The question is which of 15 crystals that contain scandium has a formation energy of −0.5673 eV/atom, within 0.1000 eV/atom. We calculate the formation energy with PBE in CP2K, one candidate at a time. We start from the volume per atom of each candidate, which earlier calculations provide:

| candidate | volume per atom (Å³) |
|---|---|
| ScAlGa2N4 (P-42m) | 12.2 |
| ScAuTe2 (R3m) | 33.3 |
| LaScO3 (P3m1) | 14.3 |
| Sc2InN3 (I4/mmm) | 12.1 |
| LuScAlGaO6 (Cm) | 11.5 |
| LuScO3 (R32) | 12.9 |
| Sc2TaVAl2As2 (Pm) | 17.2 |
| LuScOs4 (P6_3mc) | 17.0 |
| KScHf2Se6 (Amm2) | 28.7 |
| YSc (R-3m) | 28.5 |
| ScAl2P3 (P-6m2) | 17.2 |
| ScAlBi2O6 (P-6m2) | 14.3 |
| ScGa5Co (P4/mmm) | 16.3 |
| YScAl2N4 (Pmm2) | 10.9 |
| YScAlN3 (Imm2) | 11.8 |

We let earlier results guide the search. For crystals that contain scandium, those with a larger volume per atom have mostly shown a higher formation energy. The first candidate is KScHf2Se6, and its formation energy comes out as −1.2076 eV/atom. This falls short of the target. A candidate with a larger volume per atom is needed, and ScAuTe2, with a volume per atom of 33.3 Å³, gives −0.6292 eV/atom. With this value inside the tolerance, the search is complete and this crystal is the answer.